Task: find the pressure at which Ba2TiSnO6 (Fm-3m) has a minimum optical phonon frequency of 132.1 cm⁻¹ (tolerance 0.6 cm⁻¹). Calculations are run with PBEsol in VASP 6.6.1. Calculations can be carried out at 0, 2, 4, 6 and 8 GPa and at no other settings.

The search begins at 8 GPa, which gives 134.8 cm⁻¹. With the first value too high and the first setting already at the edge of the range, all remaining candidates lie on one side. The run at 6 GPa followed, giving 132.3 cm⁻¹. This is within the tolerance, and the search ends.